Among 11 crystals of space group Pm, we search for one with a minimum direct gap of 1.883 eV within 0.090 eV. Candidates are computed one by one using LDA in GPAW. Geometry relaxation had been carried out with r2SCAN before these calculations.

Each candidate's mean atomic mass, available beforehand, is tabulated below.

| candidate | mean atomic mass (u) |
|---|---|
| Hf3Ge3N8 | 62 |
| Mg3Cd3Te4S2 | 82 |
| ZnCd3Te4 | 114 |
| YSc4In3N8 | 45 |
| ZnCd3Se4 | 90 |
| ZnCd3S4 | 66 |
| Hf2SiSnO8 | 53 |
| B4PN3 | 15 |
| NaAgH2S2 | 33 |
| ScGa3N4 | 39 |
| Cs4ZnHgCl8 | 77 |

Among crystals of space group Pm, a higher mean atomic mass has mostly gone with a smaller minimum direct gap in earlier results. The choice of candidates follows this trend.

For YSc4In3N8, the first candidate, the calculated minimum direct gap is 0.927 eV. A lower mean atomic mass is needed, and B4PN3 (15 u) is calculated next, returning 1.825 eV. This crystal is the one sought, and the search ends after two runs.